**Adjusting biaxial strain in the (001) plane to reach a target strain normal to the plane in Si3GeSn2 (Imm2)**

This search looks for the biaxial strain in the (001) plane that brings the strain normal to the plane of Si3GeSn2 (Imm2) to -1.6 % within 0.2 %. All runs use MACE-MPA-0 in MACE 0.3.16. Runs are possible only at the following settings: -2, -1, +1 and +2 %.

Starting at +1 %, the calculation gives -1.1 %.

At present the value is too high. Physics tells us that a crystal that is stretched in a plane usually gets thinner across it, so +2 % comes next. Its result is -2.2 %. At this point the search stops with no setting inside the tolerance. For the neighbours +1 % and +2 % the results enclose -1.6 %, and the nearer one is +1 %, with -1.1 %. Drawing a straight line between the two results gives about +1.5 % for the target.